Here is the search for an effective electron mass of 0.57 mₑ, within 0.02 mₑ, among 9 crystals of space group R-3m. The effective electron mass was calculated for one candidate at a time, with r2SCAN in VASP.

The candidates' minimum direct gaps, from calculations done earlier, are set out in this table:

```
candidate  minimum direct gap (eV)
Sc4AlN5                        1.7
K2LiLuCl6                      5.7
NaTlS2                         1.2
KYS2                           3.5
YSc4N5                         1.2
NaSbN2                         2.5
HgPbS2                         1.1
LiAuCl2                        1.9
Zr4HfO10                       4.2
```

For crystals of space group R-3m, previous results suggest that where the minimum direct gap is larger, the effective electron mass is mostly larger too. I let that guide the search.

The first candidate was K2LiLuCl6, with an effective electron mass of 0.71 mₑ. That is too high, so the next candidate had a smaller minimum direct gap: KYS2, at 3.5 eV. It gave 0.57 mₑ. This crystal fits the target, so no further candidates needed checking.